The question is at which strain along [1-100] under uniaxial stress the isotopically pure lattice thermal conductivity at 300 K of GeC (R-3m) reaches 181.15 W/(m K), within 2.00 W/(m K). This is answered by calculations with PBEsol in GPAW. Only a fixed set of settings can be used for the runs, namely 0, +1, +2 and +3 %.

The initial run was done at 0 % and yields 211.14 W/(m K). The first run was made at an extreme of the available settings, and its result was too high. Only settings on one side therefore remain, so +2 % was tried next. This gave 188.63 W/(m K). From a straight line through the two most recent results, the target should be met near +2.7 %. The run was made at +3 %, the nearest possible setting, giving 180.07 W/(m K). The target of 181.15 W/(m K) is thus met within tolerance, and the search stops here.